For 11 crystals of space group P3m1 that contain sulfur, a maximum zone-centre phonon frequency without LO shift of 336 cm⁻¹ is sought, within 2 cm⁻¹. One candidate at a time is calculated, using MACE-MPA-0+D3(BJ) in MACE 0.3.16. Earlier work provides bulk modulus for each candidate, as listed in the following table.

\begin{tabular}{lr}
\hline
candidate & bulk modulus (GPa) \\
\hline
Hf2Se3S & 33.84 \\
MgBeHg2S4 & 60.84 \\
Zr2Hf3Se7S3 & 32.28 \\
Zn5HgS6 & 74.38 \\
TiSn3Se5S3 & 31.34 \\
MgHgS2 & 56.10 \\
Sn4SeS7 & 39.54 \\
Hf5SeS9 & 42.96 \\
Sn5Se2S8 & 38.03 \\
Ge2SeS3 & 47.58 \\
Sn3Se4S2 & 30.98 \\
\hline
\end{tabular}

Earlier results for crystals of space group P3m1 that contain sulfur show that those with a higher bulk modulus mostly have a higher maximum zone-centre phonon frequency without LO shift. This is used to guide the choice. The first candidate is Hf2Se3S. Its maximum zone-centre phonon frequency without LO shift comes out as 303 cm⁻¹. This is too low. So a crystal with a higher bulk modulus is taken next: Sn4SeS7, with 39.54 GPa. It gives 314 cm⁻¹. A linear estimate points to a bulk modulus of about 50.94 GPa. Among the remaining crystals, Ge2SeS3 is closest (47.58 GPa). For it, 336 cm⁻¹ is found. This crystal meets the requirement. The search is finished after three runs.